The maximum zone-centre phonon frequency without LO shift of crystals that contain barium and the search for a target value

Among 12 crystals that contain barium, we looked for a maximum zone-centre phonon frequency without LO shift of 1274.3 cm⁻¹, within 40.0 cm⁻¹. The maximum zone-centre phonon frequency without LO shift was computed with PET-OMat-S in UPET 0.3.1 for one candidate at a time. Below, the candidates are listed with their known mean atomic mass.

| candidate | structure | mean atomic mass (u) |
|---|---|---|
| Ba2NbFeO6 | Pmm2 | 51.94 |
| BaTiH2S2 | Pmm2 | 41.89 |
| Ba2TaSbS6 | R-3 | 76.97 |
| BaEuSi4 | P-3m1 | 66.94 |
| BaS | NiAs type | 84.70 |
| BaAlSiH | P3m1 | 48.35 |
| BaCaSb4 | Pm | 110.74 |
| BaPtS3 | P6_3/mmc | 85.72 |
| BaSrIn4Bi4 | P-3m1 | 152.01 |
| KBa2PCl2 | P-6m2 | 69.27 |
| Ba2CdHgO4 | P4/mmm | 81.46 |
| BaHfTi2O6 | R3 | 50.75 |

The choice of candidates followed a trend from earlier results for crystals that contain barium. In these, the maximum zone-centre phonon frequency without LO shift mostly falls as the mean atomic mass rises.

For KBa2PCl2, the first candidate, the maximum zone-centre phonon frequency without LO shift is 308.4 cm⁻¹. The result falls short of the target. BaAlSiH, with its lower mean atomic mass of 48.35 u, gives 1257.6 cm⁻¹. It is therefore the crystal we were looking for. The search took two runs.